**Selecting from crystals that contain tantalum by their formation energies**

Which of 14 crystals that contain tantalum has a formation energy of -0.5805 eV/atom, within 0.1000 eV/atom? To find out, the formation energy is calculated with LDA in VASP for one candidate at a time. The table below lists the mean atomic mass of each candidate, which is already known.

| candidate | mean atomic mass (u) |
|---|---|
| TaAgIrMo (Pmm2) | 144.2 |
| TaWSi (Cmcm) | 131.0 |
| Ca2ScTaO6 (Fm-3m) | 40.2 |
| ScTaO4 (P2/c) | 48.3 |
| TaNbN (P4/nmm) | 96.0 |
| Ta4AlGeC2 (P-6m2) | 105.9 |
| TaNbAl2O8 (I-4m2) | 38.0 |
| Ti2TaC3 (Immm) | 52.1 |
| TiTaSi4 (F222) | 56.9 |
| TaNbCN (R3m) | 75.0 |
| TaSi4C5 (R3m) | 35.3 |
| HfTa3Si4 (Pmma) | 104.2 |
| TaGaO4 (P3_121) | 52.4 |
| TiTa3Co8 (P3m1) | 88.5 |

Previous results for crystals that contain tantalum indicate that a higher mean atomic mass mostly comes with a higher formation energy. Candidates are chosen with this in mind.

The search starts with Ti2TaC3. Its formation energy is -0.8955 eV/atom. Since the value falls short of the target, the search moves to TiTaSi4, whose mean atomic mass of 56.9 u is higher. Its result is -0.6160 eV/atom. Since this falls within the tolerance, the search is complete and this crystal is the answer.